The aim is to find the biaxial strain in the (100) plane at which the band gap of SiO2 (Pccn) reaches 5.23 eV, within 0.01 eV. Calculations with PBEsol in GPAW answer this. Runs could be carried out at 0, +1, +2 and +3 % and at no other setting.

A first calculation is made at 0 %. It yields 5.50 eV.

The first run was made at an extreme setting. Its result was too high. This left only the settings on one side as candidates. The next choice was +1 %, which gave 5.44 eV.

The direction was correct, but the step was too short. At +3 %, the result is 5.23 eV.

With this result, the target of 5.23 eV is met within the tolerance. The search is complete.